# Finding the pressure that gives SiGeSn2 (P-4m2) the wanted lattice parameter a

So here's the problem: for SiGeSn2 (P-4m2), what pressure gives a lattice parameter a of 4.16 Å, to within 0.01 Å? We'll work it out with PBEsol calculations in VASP 6.6.1. The set of possible runs is limited to 0, 1.5, 3, 4.5 and 6 GPa.

At 0 GPa, the first calculation comes out at 4.28 Å.

The value so far is too high. We know that pressure usually shortens the lattice parameters, so the next setting should lie on the side that corrects this. That points to 3 GPa, which gives 4.22 Å.

A linear estimate from the last two points puts the target near 6.0 GPa. So we go to 6 GPa, the closest available setting, and get 4.16 Å.

This result is within the tolerance, which ends the search.